Selecting among crystals of space group P-43m by minimum optical phonon frequency

Among 12 crystals of space group P-43m, one with a minimum optical phonon frequency of 186 cm⁻¹, within 9 cm⁻¹, is sought. Calculations use SevenNet-l3i5 in SevenNet, one candidate per run. The bulk modulus of each candidate is known from earlier calculations and is listed below.

| candidate | bulk modulus (GPa) |
|---|---|
| Na3NbS4 | 6.36 |
| B4P3N | 157.95 |
| Zn3CdO4 | 121.63 |
| GaAl3N4 | 189.30 |
| Zr3SiC4 | 139.14 |
| SiSn3C4 | 132.75 |
| Ge7C | 61.79 |
| GaIn3N4 | 137.56 |
| Rb4MoS4 | 8.28 |
| Al4P3N | 104.68 |
| AlIn3Bi4 | 32.86 |
| Sc3GaN4 | 148.46 |

In earlier results for crystals of space group P-43m, the bulk modulus and the minimum optical phonon frequency mostly rise together. A candidate with a higher bulk modulus is therefore expected to have a higher minimum optical phonon frequency.

The first candidate is Zr3SiC4, with a minimum optical phonon frequency of 149 cm⁻¹.

B4P3N follows, chosen for its higher bulk modulus of 157.95 GPa. Result: 343 cm⁻¹.

Sc3GaN4 follows, chosen for its lower bulk modulus of 148.46 GPa. Result: 188 cm⁻¹.

Search complete: Sc3GaN4, with 188 cm⁻¹, after three runs.